Calculations with PBEsol in VASP are used to find the share of Si replaced by Sb that gives TiSi2 (Cmcm) a distance to the site's neighbours of 2.933 Å, with a tolerance of 0.040 Å. Runs are available at 0, 5, 12.5 and 25 % and at no intermediate or further settings.

Starting at 25 %, the calculated value is 3.048 Å. With the first run at the edge of the range giving too high a value, the search could only move in one direction. 12.5 % was therefore used next and gave 2.870 Å. The search ends without a setting that fits. Between 12.5 % and 25 %, two neighbouring settings, the result passes 2.933 Å, yet neither is close enough. The best is 12.5 % at 2.870 Å. Interpolating linearly gives about 16.9 % for the target.